Our goal was a width of the top valence band of 1.10 eV, within 0.01 eV, for SrTiO3 (cubic perovskite). The question was which isotropic strain gave this, and we found out by calculation with PBE in the unnamed code. We could only run calculations at -3, -2.4, -1.8, -1.2 and 0 %, so we limited the search to these settings.

We started at 0 % and got 1.01 eV. We had started at one end of the range, and the result there was already too low. Because no setting lay further out on that side, the search could only continue in the other direction. The next run used -1.8 % and returned 1.05 eV. The last step went the right way but not far enough. We moved further, to -2.4 %, and got 1.06 eV. Still short of the target, we kept going in the same direction to -3 %. The result was 1.09 eV. That was close enough, and the search ended here.